**Locating the strain along [100] under uniaxial stress at which TaNbP4 (Cm) reaches a target density**

TaNbP4 (Cm): the strain along [100] under uniaxial stress is sought at which the density equals 6.79 g/cm³ within 0.01 g/cm³. Runs use PBE in GPAW 26.7.0. Runs are available only at -0.75, 0, +0.75 and +1.5 %.

At 0 % the result is 6.85 g/cm³. The value is too high. Since stretching a crystal usually lowers its density, the next setting is +0.75 %, which gives 6.82 g/cm³. By a linear estimate the target lies at about +1.50 %. The next run is at the nearest available setting, +1.5 %: 6.78 g/cm³. The result lies within tolerance. Total: three runs.